To find the biaxial strain in the (0001) plane that brings the density of Al3B3SbP2N3 (P31m) to 3.86 g/cm³ (within 0.01 g/cm³), a series of PBEsol calculations was run in VASP. Only the following settings can be checked: -0.75, 0, +0.75 and +1.5 %.

Starting at 0 % yields 3.82 g/cm³. The value so far is too low. Since stretching a crystal usually lowers its density, the next run moves to −0.75 %, which gives 3.87 g/cm³.

This lies within tolerance of the target of 3.86 g/cm³, and the search ends after two runs. An exact value of 3.86 g/cm³ would correspond to roughly −0.600 %, interpolated between runs.